Among 13 crystals of three elements, a crystal with a refractive index of 2.04, within 0.04, is sought. Candidates are calculated one after the other with PBEsol in VASP. The band gap of each candidate, as known from earlier calculations, is listed in the following table.

```
candidate  structure  band gap (eV)
MgHfN2         I-42d            2.4
ZnCN2           R-3m            2.0
Mg2OsH6        Fm-3m            3.2
HfGeO4          P2/c            3.6
Be2SeS         I-42d            2.6
B3BiO6            C2            3.9
Al3InP4         Amm2            1.3
Zr3SiO8        P-4m2            1.7
Rb3AgBr4       Pm-3m            1.4
BeSiN2         I-42d            3.4
NaLi2F3         Immm            7.5
LiNbO3           R3c            3.5
AlGa2F9        P-3m1            5.1
```

The selection is guided by a trend seen in earlier results for crystals of three elements: where the band gap is larger, the refractive index is mostly lower.

A first calculation was made for NaLi2F3, giving 1.42.

Since the result was too low, AlGa2F9 was chosen next for its smaller band gap of 5.1 eV. A value of 1.44 was obtained.

To bring the result up, a candidate with a smaller band gap is needed. The next calculation is for Be2SeS, with a band gap of 2.6 eV, and gives 2.41.

A linear estimate from the last two results places the target near a band gap of 3.6 eV. The closest remaining candidate is HfGeO4, at 3.6 eV, for which 2.05 was obtained.

This is the crystal that was looked for, and no further candidates are examined. In total, four runs were required.